The aim is a crystal with a density of states near the Fermi level of 0.420 states/eV per atom, within 0.020 states/eV per atom, chosen from 10 crystals that contain zirconium. Candidates are calculated one by one with PBE in VASP.

Here is the volume per atom of each candidate, as found in earlier calculations.

| candidate | structure | volume per atom (Å³) |
|---|---|---|
| ZrP2 | P6/mmm | 16.46 |
| Zr6Ga2Pt | P-62m | 20.74 |
| ZrTiC2 | R-3m | 11.64 |
| Zr2Hf3N5 | Immm | 11.85 |
| Zr2VRu3Si3 | Amm2 | 15.27 |
| ZrHf2MoC4 | C2/m | 12.02 |
| ZrVSnC | Pmm2 | 19.01 |
| ZrNb2N3 | I4/mmm | 11.27 |
| Zr3Hf3N4 | C2/m | 14.28 |
| Zr2CoAg | Amm2 | 18.60 |

Earlier results for crystals that contain zirconium show that those with a larger volume per atom mostly have a higher density of states near the Fermi level. I use this to guide my choice.

I start with Zr6Ga2Pt, whose density of states near the Fermi level comes out at 1.071 states/eV per atom. The result is too high. The next candidate should have a smaller volume per atom, so I take ZrHf2MoC4, with 12.02 Å³, and obtain 0.358 states/eV per atom. The value falls short, so I look for a larger volume per atom and pick Zr3Hf3N4, at 14.28 Å³. Its result is 0.416 states/eV per atom. Zr3Hf3N4 meets the target of 0.420 states/eV per atom with 0.416 states/eV per atom, after three runs.